## Selection among crystals of space group R-3m by density

Among 12 crystals of space group R-3m, one with a density of 8.21 g/cm³ to within 0.30 g/cm³ is sought. Candidates are calculated one after another, using EAM in LAMMPS. The mean atomic mass of each candidate is already known and is listed below.

| candidate | mean atomic mass (u) |
|---|---|
| Ta6Co7 | 115 |
| CoPd6Pt | 112 |
| FeCo3 | 58 |
| Ni4Pd | 68 |
| Al2Co5Pt | 68 |
| AlCo4Ni2Pt | 72 |
| Al3Ag | 47 |
| Al2Co2Cu | 47 |
| Fe4Ni | 56 |
| TaW3 | 183 |
| Ni2PdPt | 105 |
| TiTa3 | 148 |

Within crystals of space group R-3m, earlier results associate a higher mean atomic mass mostly with a higher density, which guides the choice. Al2Co2Cu is calculated first. Its density is 5.90 g/cm³. Since the value falls short of the target, the search moves to a higher mean atomic mass and takes AlCo4Ni2Pt (72 u). Its result is 10.12 g/cm³. A straight line through the last two results places the target at a mean atomic mass of about 61 u. Of the remaining candidates, FeCo3 comes closest, at 58 u, and gives 8.61 g/cm³. The last two results, taken on a straight line, reach the target at a mean atomic mass of approximately 54 u. The candidate closest to this value is Fe4Ni (56 u), for which the result is 8.01 g/cm³. This meets the target within the tolerance, and the crystal sought is thus identified.